The question is which of 10 crystals of space group P4/nmm that contain fluorine has a lattice parameter a of 4.2451 Å. A tolerance of 0.0300 Å is allowed. Each candidate is calculated one at a time with r2SCAN in GPAW. The following table shows the mean atomic mass for each candidate. These values are known in advance.

| candidate | mean atomic mass (u) |
|---|---|
| SrBrF | 62 |
| PbIF | 118 |
| BaAlGeF | 64 |
| SrClF | 47 |
| SrHF | 36 |
| YOF | 41 |
| BaBrF | 79 |
| BaIF | 94 |
| BaMgAsF | 64 |
| HgHF | 74 |

We limit the rule to crystals of space group P4/nmm that contain fluorine. For these, earlier results show that a higher mean atomic mass mostly means a larger lattice parameter a. The next candidate is chosen accordingly.

1. First candidate: SrHF, with a lattice parameter a of 4.1208 Å.
2. This is too low. So a crystal with a higher mean atomic mass comes next. That is SrClF, with a mean atomic mass of 47 u. It gives 4.1216 Å.
3. The result lies below the target. So we move to a higher mean atomic mass. BaAlGeF, with 64 u, gives 4.2378 Å.

That is the crystal we wanted. The search took three runs.